This section determines the biaxial strain in the (110) plane for which AlPt3 (Cu3Au type) attains a Fermi velocity of 3.972 ×10⁵ m/s, to within 0.006 ×10⁵ m/s, using r2SCAN calculations in GPAW 26.7.0. Only the settings -1.6, -0.8, 0, +0.8 and +1.6 % are available for the runs.

The first calculation, at +0.8 %, gives 3.989 ×10⁵ m/s. The value lies above the target. Since one run alone does not indicate the direction to take, a second calculation is done at -0.8 %, which gives 4.043 ×10⁵ m/s. A linear estimate from the last two points puts the target at roughly +1.30 %. The next run is therefore made at +1.6 %, the nearest available setting, and gives 3.971 ×10⁵ m/s. This is within the tolerance, and the search ends here after three runs.